Sought: the biaxial strain in the (11-20) plane at which the minimum direct gap of Al4C3 (R-3m) reaches 1.913 eV, within 0.030 eV. This is answered by calculations with PBE in Quantum ESPRESSO. Prior to these calculations, all structures had been relaxed with PBEsol. Only the settings 0, +1.5, +3 and +4.5 % can be used for runs.

The first run is made at 0 %. Result: 2.023 eV. An extreme setting was used first and produced a result above the target. Only one side of the range is left to search. +3 % gave 1.732 eV. A linear estimate from the last two runs puts the target near +1.1 %. The closest setting available is +1.5 %, which gives 1.921 eV. This result lies within the tolerance, so no further runs are needed. Total: three runs.